Among 9 crystals with the wurtzite structure, we look for one with a density of states near the Fermi level of 0.97 states/eV per atom, within 0.03 states/eV per atom. We calculate candidates one by one with PBEsol in CP2K 2026.2. The next table collects the mean nearest-neighbour distance for each candidate, as found in earlier calculations.

```
candidate  mean nearest-neighbour distance (Å)
WP                                      2.3915
WN                                      1.9851
WC                                      1.9693
WAs                                     2.5591
NbN                                     1.9794
TaN                                     1.9604
CoAs                                    2.2956
RhTe                                    2.5546
RuAs                                    2.3623
```

The choice follows a trend seen in earlier results for crystals with the wurtzite structure. Those with a larger mean nearest-neighbour distance mostly have a higher density of states near the Fermi level.

For RuAs, our first candidate, the density of states near the Fermi level is 0.59 states/eV per atom. Too low. A larger mean nearest-neighbour distance should help, so we try WAs (2.5591 Å) and get 0.98 states/eV per atom. So this is the crystal we want. The search takes two runs in total.